**Target Young's modulus: candidates among crystals of space group C2/m**

The task is to find a Young's modulus of 186 GPa, within 10 GPa, among 9 crystals of space group C2/m. Candidates are calculated one at a time using PET-OMat-S in UPET. Below is the volume per atom of each candidate, as obtained in earlier calculations.

| candidate | volume per atom (Å³) |
|---|---|
| HgPdPtTe3 | 25.531 |
| NbReSi4 | 13.910 |
| Nb5C2N3 | 11.277 |
| Hf2TiNbO8 | 12.132 |
| Ti7C2N5 | 9.782 |
| Y5Al3N8 | 12.956 |
| HfTiMo2Si4 | 15.536 |
| Fe3CoPt4 | 13.866 |
| Sn5Te4Se | 31.802 |

Candidates are chosen using a trend seen in earlier results for crystals of space group C2/m. Those with a larger volume per atom mostly show a lower Young's modulus.

The calculation for NbReSi4, the first candidate, yields a Young's modulus of 377 GPa. To bring the value down, the next candidate has a larger volume per atom. This is HgPdPtTe3 at 25.531 Å³, giving 49 GPa. The value is short of the target, so we pick HfTiMo2Si4, whose volume per atom is smaller at 15.536 Å³. The calculation gives 180 GPa. This crystal falls within the tolerance and is therefore the match. The search took three runs.